Among 11 crystals of space group Pm, one with a minimum direct gap of 0.16 eV, within 0.04 eV, is sought. Calculations use LDA in SIESTA, for one candidate at a time. These calculations start from structures relaxed beforehand with r2SCAN+D3(BJ).

The table below gives the known mean atomic mass of each candidate.

```
candidate	mean atomic mass (u)
WMoSe2S2	83.64
Mo4Te6SeS	105.04
Mo4Te3SeS4	81.15
WMoSeS3	75.82
ZrPtSe2S2	84.73
WMoTeS3	83.93
WSeS	98.29
WMoSe3S	91.46
Hf2Se3S	104.33
GaIn3Te4	115.57
W4Se5S3	102.20
```

For crystals of space group Pm, a higher mean atomic mass mostly goes with a smaller minimum direct gap. The search uses this trend to pick candidates.

1. The first candidate is Mo4Te3SeS4. Its minimum direct gap comes out at 1.06 eV.
2. This is too high. So a crystal with a higher mean atomic mass is next: Mo4Te6SeS, with a mean atomic mass of 105.04 u. It gives 0.64 eV.
3. The value exceeds the target. A higher mean atomic mass is called for. GaIn3Te4 has 115.57 u and gives 0.15 eV.

This is the crystal that was looked for. The search took three runs.